This search looks for the biaxial strain in the (100) plane that brings the in-plane stress of HfPtS4 (P2/m) to -1.648 GPa, with a tolerance of 0.300 GPa, using PBE+D3(BJ) calculations run in GPAW. The available settings for this search are -2, -1, +1 and +2 %, so the answer has to be taken from these alone.

The first run, at +1 %, gives 1.430 GPa. With the value too high, the choice of the next setting follows from the fact that more stretching needs more tensile stress. Accordingly, -2 % is tried next, and it yields -3.120 GPa. From a straight line through the latest two values, the target falls at roughly -1.0 %. Running the nearest setting, -1 %, gives -1.511 GPa. Since this matches the target of -1.648 GPa within the tolerance, no further runs are needed.